The shear strain between [001] and [110] is sought at which InP (zinc blende) has a mean nearest-neighbour distance of 2.528 Å, to within 0.002 Å. The mean nearest-neighbour distance is calculated with r2SCANh using VASP. Calculations are available only at the following settings: 0, +2.25, +4.5 and +6.75 %.

The search starts at +4.5 %, with a result of 2.533 Å.

Too high so far. The direction cannot be inferred from a single run, so the next run is at 0 %, with a result of 2.550 Å.

A straight line through the last two runs reaches the target at about +5.8 %. The nearest available setting is +6.75 %, which gives 2.525 Å.

Neither +4.5 % nor +6.75 % gives a result within the tolerance of the target value, although the target of 2.528 Å lies between their results and no setting lies between them. The best available result is 2.525 Å, at +6.75 %. By linear interpolation, the target would be reached near +5.9 %.